The aim here is to find the share of Ge replaced by Si that gives Mg2Ge (antifluorite) a mean nearest-neighbour distance of 2.7763 Å, within 0.0010 Å. All runs use PET-OMat-S, in UPET. The calculations cover only the settings 0, 25, 50, 75 and 100 %.

The first setting is 75 %. It gives 2.7591 Å. The result is too low, but one run cannot show which way to move. A second run at 100 % gives 2.7568 Å.

The result is further from the target than before. The search turns to 25 %, on the other side. It gives 2.7651 Å. The target is not yet reached, though the step went the right way. The next run at 0 % gives 2.7760 Å. This is within the tolerance. The search ends here.